Which of 11 crystals of space group P-4m2 that contain oxygen has a density of 2.0 g/cm³, within 0.2 g/cm³, is determined by calculating the density of one candidate at a time with r2SCAN in the unnamed code. The following table lists the mean atomic mass, already known, for each candidate.

| candidate | mean atomic mass (u) |
|---|---|
| LuTaO4 | 70.0 |
| ScTaO4 | 48.3 |
| Ba3Sr3GaBiO2 | 98.6 |
| ZrSi3O8 | 25.3 |
| HfTi3O8 | 37.5 |
| HfSi3O8 | 32.6 |
| NbInO4 | 45.3 |
| La2O3 | 65.2 |
| YTaO4 | 55.6 |
| LaTaO4 | 64.0 |
| TiGe3O8 | 32.8 |

Earlier results show that for crystals of space group P-4m2 that contain oxygen the density is mostly higher when the mean atomic mass is higher. The choice of candidates follows this trend. For the first candidate, La2O3, the density comes out as 5.8 g/cm³. The result is too high. The next candidate therefore has a lower mean atomic mass: TiGe3O8, at 32.8 u, which gives 2.5 g/cm³. Joining the two latest results by a straight line gives a mean atomic mass of roughly 27.9 u for the target. Among those left, ZrSi3O8, with 25.3 u, lies nearest. Its result is 2.1 g/cm³. This meets the target: ZrSi3O8 gives 2.1 g/cm³, after three runs.